# Matching a set volume per atom within crystals that contain nitrogen

One candidate at a time, calculations with PET-OMat-S+D3(BJ) in UPET determine the volume per atom until one of 11 crystals that contain nitrogen gives 14.25 Å³ within 0.10 Å³.

Each candidate comes with a known mean atomic mass, given below.

```
candidate  structure  mean atomic mass (u)
Al5GaN6         P3m1                 24.06
Ge3Sn3N8          Pm                 49.01
Y2Sc3N5         R-3m                 38.27
GaInN2           R3m                 53.14
YScInN3         Cmmm                 48.45
Si5GeN8         R-3m                 23.22
YScAlInN4       P2/m                 41.46
Zr3Si3N8          R3                 33.57
Si5GeN8          I-4                 23.22
Sc4InN5         Immm                 36.47
Y2Al3B3N8         Pm                 25.20
```

Earlier results for crystals that contain nitrogen show that those with a higher mean atomic mass mostly have a larger volume per atom. This guides the choice of candidates.

Y2Sc3N5 comes first and gives 12.47 Å³. The result falls short of the target. The search moves to a higher mean atomic mass and takes Ge3Sn3N8 (49.01 u), which gives 14.29 Å³. This crystal is the one the search looks for, so the search stops here.